Step by step: matching a target band gap among crystals that contain germanium

The task is to pick, from 14 crystals that contain germanium, a crystal whose band gap is 2.58 eV, give or take 0.10 eV. Each candidate is calculated in turn with r2SCAN+rVV10, using the unnamed code. To guide the search, we can use the mean atomic mass, which is known for all candidates. Here it is:

```
candidate,structure,mean atomic mass (u)
GeSe,GeS type,75.80
GeSb4Te7,P-3m1,121.07
Ga2GeO4,P-42m,39.44
GeO2,rutile,34.88
BaAlGe,P-6m2,78.98
GeTe,Fm-3m,100.11
GeS2,I-42d,45.58
FeGe,P6/mmm,64.24
Hf2Ge,I4/mcm,143.20
Fe3Ge,Pm-3m,60.04
MgGeN2,Pna2_1,31.24
V5Ge3,I4/mcm,59.08
GeRh,Pnma,87.77
Ge2Sb2Te5,Cm,114.09
```

Let us use what is already known about crystals that contain germanium. For these crystals, earlier results show that a higher mean atomic mass mostly comes with a smaller band gap, and this helps us decide which candidate to try.

We start with GeSb4Te7, whose band gap comes out as 0.36 eV.

Too low, so next comes V5Ge3 with a lower mean atomic mass of 59.08 u, giving 0.00 eV.

The result for V5Ge3 does not follow the rule of thumb and moves away from the target. So we should not rely on the mean atomic mass alone. The search continues. Since the value is too low, a crystal with a lower mean atomic mass is chosen next. This is MgGeN2, with 31.24 u, and it gives 3.34 eV.

A linear estimate from the last two results suggests a mean atomic mass of about 37.57 u. Among the crystals still left, Ga2GeO4 is nearest, at 39.44 u. Its result is 1.71 eV.

The last two results define a straight line, and that line meets the target at a mean atomic mass of about 35.06 u. Of the remaining candidates, GeO2, with 34.88 u, is the best match. It gives 2.57 eV.

This falls within the tolerance, so the search is complete after five runs, and this crystal is our answer.